Which thickness of a film with (010) faces gives MgCu2O3 (Pmmn) a work function of 5.453 eV, to a tolerance of 0.002 eV? Runs with PBE in Quantum ESPRESSO settle the question. Runs can be performed only at 4.8, 9.5, 14.3 and 19 Å.

The initial run is made at 4.8 Å and gives 5.531 eV. At the extreme setting used first, the value was too high. This leaves only the settings on one side to be tried. The run at 14.3 Å gives 5.447 eV.

The results at 4.8 Å and 14.3 Å lie on either side of the target. A run at the intermediate setting 9.5 Å gives 5.452 eV. The result meets the target within the tolerance, and the search stops here, after three runs.